Crystals that contain sulfur: selection by minimum direct gap

This section searches 12 crystals that contain sulfur for one with a minimum direct gap of 1.10 eV to within 0.07 eV, calculating the minimum direct gap of each candidate in turn with LDA in PySCF 2.15.1. The calculations used structures previously relaxed with r2SCAN. The mean atomic mass of each candidate is already known:

```
candidate      structure  mean atomic mass (u)
Pb7SeS6             C2/m                 123.0
Li2CdGeS4         Pmn2_1                  40.9
Pb2SeS            P4/mmm                 131.4
KBiS2               R-3m                  78.0
Rb2S        antifluorite                  67.7
Pb5Te2SeS2          I4mm                 143.4
Cd3SeS2           Cmc2_1                  80.1
SnS                 Pnma                  75.4
ZnS               P6_3mc                  48.7
Pb3Se2S             Immm                 135.3
SrCa2S3            P-3m1                  44.0
AlAgS2          P6_3/mmc                  49.7
```

In earlier results for crystals that contain sulfur, mean atomic mass and minimum direct gap mostly move in opposite directions, with a higher mean atomic mass corresponding to a smaller minimum direct gap. Candidates are chosen accordingly.

The search begins with Pb3Se2S, for which the calculated minimum direct gap is 0.26 eV. The result is too low. Cd3SeS2, with a lower mean atomic mass of 80.1 u, follows and gives 0.66 eV. Since the result falls short of the target, the search turns to Rb2S, whose mean atomic mass is lower, at 67.7 u. Its result is 2.10 eV. A straight line through the previous two results gives a mean atomic mass of about 76.3 u for the target. Next is SnS (75.4 u), the nearest remaining, with 1.11 eV. With a deviation from 1.10 eV inside the tolerance, this crystal is the one sought.